## Choosing the share of Ga replaced by Pb that gives Ga3SbAs2 (P3m1) a wanted distance to the site's neighbours

This search concerns Ga3SbAs2 (P3m1) and its distance to the site's neighbours. The target is 2.5572 Å, with a tolerance of 0.0200 Å. The setting to vary is the share of Ga replaced by Pb, and the runs use SevenNet-0 in SevenNet. We can run calculations at the following settings only: 0, 3.7, 8.33 and 16.67 %.

The first run is at 8.33 %. It gives 2.8115 Å. This value is too high. One run does not show which way to go. A second run is therefore made at 3.7 %. It gives 2.8096 Å. The value moved toward the target without reaching it. The search continues in the same direction at 0 %. It yields 2.5618 Å. The result lies within the tolerance. The search took three runs in total.